The question was which of 10 crystals of space group Pmmm that contain mercury would reach a lattice parameter a of 2.8330 Å, to within 0.0500 Å. To answer it, the lattice parameter a was calculated for one candidate after another with PET-OMat-S, using UPET 0.3.1. The following table lists the candidates with their mean atomic mass, which did not need to be calculated.

| candidate | mean atomic mass (u) |
|---|---|
| Hg2Sn2TeSe3 | 125 |
| Hg2Sn2TeS3 | 108 |
| Cd2Hg2Te3Se | 136 |
| HgPt10Si2Pb | 172 |
| Mg3HgTe2Se2 | 86 |
| Mn2HgGe | 96 |
| Mn2Al4NiHg | 60 |
| Mn2HgSn | 107 |
| Ti2HgSn | 104 |
| Fe3Ni4Hg | 75 |

Since earlier results for crystals of space group Pmmm that contain mercury mostly paired a higher mean atomic mass with a larger lattice parameter a, this was used to decide which candidate to try. First, Hg2Sn2TeSe3 was calculated, giving a lattice parameter a of 4.2798 Å. This was too high, so a crystal with a lower mean atomic mass was chosen next: Mn2Al4NiHg, whose mean atomic mass was 60 u. It gave 2.8468 Å. This met the target: Mn2Al4NiHg gave 2.8468 Å, and two runs had been needed in total.